# Screening crystals that contain indium for a target formation energy

The aim is to find which of 13 crystals that contain indium has a formation energy of -0.208 eV/atom, within 0.020 eV/atom. The formation energy is calculated for one candidate at a time with r2SCAN+D3(BJ)-ATM in the unnamed code. For each candidate, the mean nearest-neighbour distance from earlier calculations is given below.

```
candidate       structure  mean nearest-neighbour distance (Å)
Ga2In2Se3S           P3m1                                2.524
AlGaIn2AsP3            Cm                                2.422
AlGaIn4As6             Cm                                2.509
Ga4In4Bi3SbAs4        R3m                                2.562
Al2InBP4              R3m                                2.242
InCuTe2             P-4m2                                2.636
In2AsP             Pmn2_1                                2.569
Ga3InAsP3            Amm2                                2.384
In2Au2SeS3             C2                                2.400
AlInCdO4              R3m                                1.990
Al2GaIn2As5           R3m                                2.480
In7AsP6                Cm                                2.553
GaInSb2            Pmn2_1                                2.684
```

For crystals that contain indium, earlier results link a larger mean nearest-neighbour distance with a higher formation energy in most cases. Candidates are picked on that basis.

Starting with Ga2In2Se3S, the result is -0.676 eV/atom. The value falls short of the target, so the search moves to a larger mean nearest-neighbour distance. GaInSb2, at 2.684 Å, gives -0.202 eV/atom. This is within the tolerance. The search ends after two runs with this crystal.